This section determines, by PBE+D3(BJ) calculations in VASP, the biaxial strain in the (0001) plane that brings the strain normal to the plane of W2Mo2SeS7 (P3m1) to 0.53 % within 0.07 %. Calculations are available only at the following settings: -2, -1, +1 and +2 %.

The search begins at -2 %, where the value obtained is 0.70 %.

The setting +1 % is chosen next, since the value so far is too high and a crystal that is stretched in a plane usually gets thinner across it. The calculation at +1 % gives -0.34 %.

Bracket: -2 % to +1 %. Next run at -1 %: 0.35 %.

No available setting meets the tolerance. The target 0.53 % lies between the results for -2 % and -1 %, which are neighbouring settings, but neither result is close enough. The closer of the two is -2 %, with 0.70 %. Linear interpolation between the two results reaches the target at about -1.5 %.

The table gives every run in order of execution.

```
strain (%)	normal strain (%)
-2	0.70
1	-0.34
-1	0.35
```